Among 9 crystals of space group P-6, we looked for one with a density of 4.8 g/cm³, within 0.3 g/cm³. The density was calculated with rev-vdW-DF2 in VASP, candidate by candidate.

We already had the mean atomic mass of all candidates. Here it is.

| candidate | mean atomic mass (u) |
|---|---|
| TaVN2 | 64.98 |
| AlIn2B3As6 | 61.55 |
| Ga3In2BN6 | 44.47 |
| ZrCrN2 | 42.81 |
| ZrMoN2 | 53.80 |
| GaIn2B3N6 | 34.65 |
| AlIn2B3P6 | 39.57 |
| ZrWN2 | 75.77 |
| AlIn2B3N6 | 31.09 |

We relied on a trend seen in crystals of space group P-6. Where the mean atomic mass was higher, the density was mostly higher too. The next candidate was picked on that basis.

1. First came TaVN2. Its density was 10.5 g/cm³.
2. Above the target. A crystal with a lower mean atomic mass was needed. We took GaIn2B3N6 (34.65 u), which gave 4.3 g/cm³.
3. Fitting a straight line to the last two results gave a mean atomic mass of about 37.10 u. The next run was on AlIn2B3P6, with 39.57 u. The value was 3.2 g/cm³.
4. Against the rule of thumb, AlIn2B3P6 took us further from the target. Clearly mean atomic mass was not the only factor. The search continued. Result too low. Moved to a higher mean atomic mass with Ga3In2BN6 (44.47 u): 4.7 g/cm³.

This was the one. It met the target of 4.8 g/cm³, and the search ended after four runs.